### Screening crystals that contain tungsten by formation energy

The task is to find which of 9 crystals that contain tungsten has a formation energy of −1.847 eV/atom, within 0.080 eV/atom. The formation energy is calculated for one candidate at a time with r2SCAN+rVV10 in VASP 6.6.1. The following table gives the mean nearest-neighbour distance for each candidate, as obtained in earlier calculations.

```
candidate        mean nearest-neighbour distance (Å)
V2FeW (Heusler)                                 2.56
WGeO4 (Pnna)                                    1.86
W2MoS6 (P3m1)                                   2.41
VWS4 (P-6m2)                                    2.38
TaW2 (I4/mmm)                                   2.74
Ta2WMoP4 (Pmm2)                                 2.47
TaW3S8 (Cm)                                     2.41
WTeSe (Pm)                                      2.60
AgW2 (Fmmm)                                     2.70
```

Among crystals that contain tungsten, a larger mean nearest-neighbour distance has mostly gone with a higher formation energy in earlier results, and the search uses this to choose the next candidate.

The first candidate is WTeSe, and its formation energy comes out as −0.318 eV/atom.

The target lies below this result, so the search continues with WGeO4 (Pnna), which has a smaller mean nearest-neighbour distance of 1.86 Å. It yields −1.960 eV/atom.

Too low, so we choose a larger mean nearest-neighbour distance. The next candidate is VWS4 (2.38 Å), which gives −1.040 eV/atom.

For a target of −1.847 eV/atom, the results so far and the search rule place the required mean nearest-neighbour distance between 1.86 Å and 2.38 Å. None of the candidates not yet tried has a mean nearest-neighbour distance in that window, so the search ends without a match after three runs. The best result was −1.960 eV/atom, found for WGeO4 (Pnna).